Which of 15 crystals that contain hafnium has a volume per atom of 21.308 Å³, within 0.500 Å³, is determined with rev-vdW-DF2 in VASP, the volume per atom being calculated for one candidate at a time.

Each candidate is listed below with its mean atomic mass, known in advance.

```
candidate           mean atomic mass (u)
HfTiSn2Se3S5 (Pm)                  71.75
HfTiS4 (P-3m1)                     59.10
Hf2TiTe6 (P-3m1)                  130.05
HfPd4Te5Se5 (P3m1)                109.14
HfWTe4 (P-6m2)                    145.46
HfVSe2S2 (P-3m1)                   75.25
ZrHfTaNbSe8 (P2/m)                 97.94
HfZnPb2O5 (P3m1)                   82.03
Hf4Se7S (P3m1)                    108.23
HfTiSe4 (P-3m1)                    90.37
HfTiTe4 (P-3m1)                   122.79
HfSn2Se5S (Cm)                     93.65
Hf3NbC4 (Pm-3m)                    84.55
HfTa3Si4 (Pm)                     104.21
Zr2HfVS8 (P3m1)                    55.70
```

Earlier results for crystals that contain hafnium indicate that a higher mean atomic mass mostly comes with a larger volume per atom, and the candidates are chosen with this in mind.

1. The first candidate is Hf2TiTe6, for which a volume per atom of 28.614 Å³ is obtained.
2. This is too high, so a crystal with a lower mean atomic mass is taken next: HfTiSe4, with 90.37 u. It gives 23.118 Å³.
3. A mean atomic mass of about 77.30 u is estimated for the target by a straight line through the last two points. HfVSe2S2, with 75.25 u, comes nearest and yields 21.050 Å³.

This crystal is therefore the one sought, and the search is ended.